Goal: the biaxial strain in the (010) plane at which the volume per atom of ScNbO4 (Cmmm) reaches 11.920 Å³, within 0.040 Å³. Calculations use PBE in VASP 6.6.1. Calculations can be done for -2.4, -1.2, 0, +1.2 and +2.4 % and for no other settings.

Run 1, at 0 %: 12.133 Å³.

Stretching a crystal usually gives it more volume. The value so far is too high. So -2.4 % is tried next. It gives 11.691 Å³.

A straight line through the last two runs reaches the target at about -1.2 %. The nearest available setting is -1.2 %. It gives 11.912 Å³.

This is within the tolerance. The search ends here.